Question: which biaxial strain in the (0001) plane brings the density of Al2AsP (R3m) to 2.974 g/cm³, within 0.007 g/cm³? Method: PBEsol in VASP 6.6.1. The choice of setting is limited to -1, 0, +1 and +2 %.

The first run, at +1 %, gives 3.020 g/cm³.

A value that is too high calls for a change of setting. It is known that stretching a crystal usually lowers its density. This points to +2 %. With +2 %, the value is 2.977 g/cm³. The search ends here, after two runs. The result is within the tolerance.